### Screening crystals that contain niobium by band gap

This search goes through 16 crystals that contain niobium, calculating one band gap at a time with HSE06 in VASP, until one comes within 0.2 eV of 4.8 eV. For the structure relaxation, r2SCAN was used, which is not the method behind the values shown here.

The following table shows the known mean atomic mass of each candidate.

```
candidate     structure  mean atomic mass (u)
KNbO3              Amm2                 36.00
NbRhPb     half-Heusler                134.34
TaNbBi2O8          P2/c                 68.32
TaNbAs2              Pm                105.92
NbRhSi     half-Heusler                 74.63
K2TaNbO6         P4/mmm                 44.80
TaNbO4             Cmmm                 56.31
YNbO4              P2/c                 40.97
BaSrNb2O6         Fm-3m                 50.68
MgNb2S4            Pnnm                 48.34
AgNbO3              R-3                 49.75
ScNbO4             P2/c                 33.64
TaNbO5           P2_1/m                 50.55
Nb2MoO8            Cmm2                 37.25
NbO2             I4_1/a                 41.63
ScNb2AlO8            Cm                 32.15
```

Earlier results for crystals that contain niobium show that those with a higher mean atomic mass mostly have a smaller band gap. We use this to guide the choice of the next candidate.

The first candidate is KNbO3, with a band gap of 3.4 eV.

The value falls short of the target, so we go to a lower mean atomic mass. For ScNb2AlO8 (mean atomic mass 32.15 u), the result is 4.8 eV.

This result meets the tolerance, so this crystal is the one we wanted.